## Which strain along [1-100] under uniaxial stress gives the wanted volume per atom for TiAlWC (P-6m2)

The volume per atom of TiAlWC (P-6m2) should come to 13.34 Å³, within 0.01 Å³. The question is which strain along [1-100] under uniaxial stress achieves this. Runs with r2SCAN in VASP are used to find out. The search is limited to -1, -0.5, 0, +0.5 and +1 %. Runs cannot be made at any other setting.

A first calculation at 0 % gives 13.37 Å³. So far the result is too high. Since stretching a crystal usually gives it more volume, the search moves to -1 %. That run gives 13.30 Å³. The last two runs define a straight line. It meets the target near -0.43 %. The run is made at -0.5 %, the nearest setting, and gives 13.34 Å³. This is within the tolerance. The search ends.